# Screening of crystals of space group R3 that contain oxygen for a chosen mean nearest-neighbour distance

The aim is a mean nearest-neighbour distance of 2.0995 Å (within 0.0060 Å) among 15 crystals of space group R3 that contain oxygen. PBE calculations in SIESTA treat one candidate at a time.

The mean atomic mass of each candidate is already known and listed below.

```
candidate	mean atomic mass (u)
YScAlInO6	37.17
VIr3O6	72.36
AlGa3O6	33.21
TiFe2BiO6	46.45
ScGa2InO6	39.52
ScTiBi2O6	60.68
Zn2GeSnO6	41.81
Li2TaNbO6	38.37
AlBi3O6	74.99
ScAlGa2O6	30.74
ScAlGaInO6	35.25
Sc2GaInO6	37.04
LuScAl2O6	36.99
Sc3AlO6	25.78
MgHf2ZnO6	54.27
```

Earlier results for crystals of space group R3 that contain oxygen indicate that those with a higher mean atomic mass mostly have a larger mean nearest-neighbour distance, which is used to guide the search.

For Li2TaNbO6, the first candidate, the calculated mean nearest-neighbour distance is 1.9617 Å. Next is AlBi3O6, whose mean atomic mass of 74.99 u is higher. Its result is 2.1024 Å. Since this agrees with the target of 2.0995 Å, the search ends with this crystal.